Using PBEsol in VASP, we look for the pressure at which the volume per atom of AgI (wurtzite) equals 31.87 Å³ to within 0.10 Å³. Keep in mind that calculations can be run only at 0, 1, 2 and 4 GPa, so the answer has to be one of these settings.

At 0 GPa, the first calculation gives 33.52 Å³. The result so far is too high, and pressure lowers the volume per atom. On that basis the search continues with 2 GPa, which returns 31.85 Å³. That is close enough to the target of 31.87 Å³, and the search stops after two runs.